## A search over crystals that contain niobium for a given effective electron mass

Calculations with LAK in VASP are used to identify which of 11 crystals that contain niobium has an effective electron mass of 0.419 mₑ, to within 0.100 mₑ. They are done one candidate at a time. The geometries entering these calculations come from an earlier relaxation with PBE. Values of the band gap from earlier calculations are available for all candidates and are listed below.

| candidate | structure | band gap (eV) |
|---|---|---|
| Y2TaNbO8 | C2 | 4.2 |
| TaNbAl2O8 | I-4 | 3.6 |
| Na2TaNbO6 | R3 | 3.3 |
| Lu2TaNbO8 | C2 | 4.1 |
| NaLiTaNbS6 | R3 | 1.3 |
| Sc2TaNbO8 | C2 | 3.9 |
| Li2TaNbO6 | C2 | 4.3 |
| Na2TaNbS6 | R3 | 1.3 |
| ScNbO4 | Cmmm | 2.6 |
| NbTl6AsSe8 | P-43m | 1.4 |
| NaLiTaNbO6 | R3 | 3.8 |

For crystals that contain niobium, earlier results indicate that a larger band gap mostly goes with a larger effective electron mass, and the choice of candidates is guided by this. For Na2TaNbO6, taken first, the result is 0.758 mₑ. Since the value lies above the target, ScNbO4 follows, with its smaller band gap of 2.6 eV. It yields 0.890 mₑ. The result for ScNbO4 moved away from the target, against the rule of thumb, so the band gap is not all that counts. The search continues. Since the value lies above the target, NbTl6AsSe8 follows, with its smaller band gap of 1.4 eV. It yields 0.452 mₑ. With this value the target of 0.419 mₑ is met within the tolerance, and this crystal is taken as the one sought.